At which biaxial strain in the (100) plane does TaNbO5 (P2/m) reach a minimum direct gap of 2.22 eV, within 0.01 eV? We answer that by running r2SCAN calculations in VASP 6.6.1. The runs are limited to -1, -0.5, 0, +0.5 and +1 %, with nothing in between.

Starting at +1 %, we get 2.18 eV. Here the first run already used the outermost setting and landed too low. With only one side left to try, we take +0.5 %, and the result is 2.22 eV. That's within the tolerance of the target, so we can stop here.